The share of Ni replaced by Pd at which the mean nearest-neighbour distance of Ni4Ir4Si5Ge3 (Pm) equals 2.400 Å, to within 0.003 Å, is found by calculations in the unnamed code with PBEsol. Admissible settings: 0, 25, 50, 75 and 100 %. No intermediate values can be computed.

A first calculation at 75 % returns 2.410 Å. The value lies above the target. With only one run, the direction is unknown, so 25 % is tried next. It yields 2.373 Å.

Fitting a straight line to the last two runs gives roughly 61 %. The closest setting is 50 %, where the value is 2.398 Å. With 2.398 Å at 50 %, the condition is fulfilled after three runs.

The table below collects every run described so far, in the sequence in which they were performed.

```
share replaced (%),mean nearest-neighbour distance (Å)
75,2.410
25,2.373
50,2.398
```